Which of 12 crystals of space group Cc that contain sulfur has a band gap of 2.6 eV, within 0.1 eV? The band gap is calculated with PBEsol in GPAW 26.7.0, one candidate at a time. Earlier calculations give the formation energy of each candidate, listed below.

| candidate | formation energy (eV/atom) |
|---|---|
| AlInS3 | -0.8009 |
| Sr2SeSO2 | -1.7555 |
| Mg4Se3S | -1.2676 |
| Cd4SnS6 | -0.5158 |
| GaCuHg2Se3S | -0.3487 |
| AlGaTeSeS | -0.6386 |
| Cu2SnS3 | -0.3750 |
| Cu2SiS3 | -0.4949 |
| ScAgSeS | -1.0201 |
| ZnSiS3 | -0.6718 |
| Cu2GeS3 | -0.3735 |
| Ga2SeS2 | -0.6361 |

In earlier results for crystals of space group Cc that contain sulfur, those whose formation energy is higher mostly have a smaller band gap. The selection follows this rule, restricted to crystals of space group Cc that contain sulfur. A first calculation for Cd4SnS6 yields 1.1 eV. The result falls short of the target. Next is Mg4Se3S, whose formation energy is lower at -1.2676 eV/atom, and it gives 2.6 eV. This crystal is the one sought, and the search ends after two runs.